This section seeks, among 11 films with (11-20) faces, one whose surface energy is 1.8 J/m² within 0.1 J/m². Each candidate is calculated in turn with MACE-MPA-0 in MACE. Values of the mean nearest-neighbour distance, known from earlier calculations, are collected below for all candidates.

```
candidate,crystal structure,film,mean nearest-neighbour distance (Å)
CuBi(11-20),NiAs type,6.6 Å,2.6706
AlGaSbAs(11-20),P3m1,8.4 Å,2.5302
Al2SbAs(11-20),R3m,10.6 Å,2.5002
Al4GaAs5(11-20),R3m,6.1 Å,2.4436
MgZnSeS(11-20),R3m,6.0 Å,2.3878
SnPb4Te2Se3(11-20),R3m,4.5 Å,2.8936
AgSnBi(11-20),R-3m,9.0 Å,2.8854
InAu2SnSb2(11-20),R3m,4.8 Å,2.8089
La2SeO2(11-20),P-3m1,6.1 Å,2.4692
RhAgO2(11-20),R-3m,9.3 Å,2.0427
GaAlN2(11-20),R-3m,5.9 Å,1.9382
```

For films with (11-20) faces, earlier results indicate that a larger mean nearest-neighbour distance usually comes with a lower surface energy. The search uses this as a guide.

Starting with Al4GaAs5(11-20), the calculation gives 0.6 J/m². Too low a result points to a smaller mean nearest-neighbour distance, and GaAlN2(11-20), at 1.9382 Å, is calculated next, yielding 1.8 J/m². Here the tolerance is met, and this crystal is the one that was looked for.